We seek the pressure at which B8AsPN6 (Pmm2) has a volume per atom of 10.68 Å³, within 0.10 Å³. The calculations use PET-MAD-S 1.6+D3(BJ) in UPET 0.3.1. Only the following settings can be computed: 0, 1.5, 3 and 4.5 GPa.

We start at 0 GPa. The result is 11.05 Å³. The value so far is too high. We know that pressure lowers the volume per atom. The next setting is therefore 3 GPa. It gives 10.06 Å³.

A linear estimate puts the target at about 1.1 GPa. The closest setting we can use is 1.5 GPa. This yields 10.41 Å³. The target 10.68 Å³ lies between the results for 0 GPa and 1.5 GPa. No setting exists between these two. Neither result is within the tolerance. The best available is 1.5 GPa, giving 10.41 Å³. A line through both results meets the target at roughly 0.9 GPa.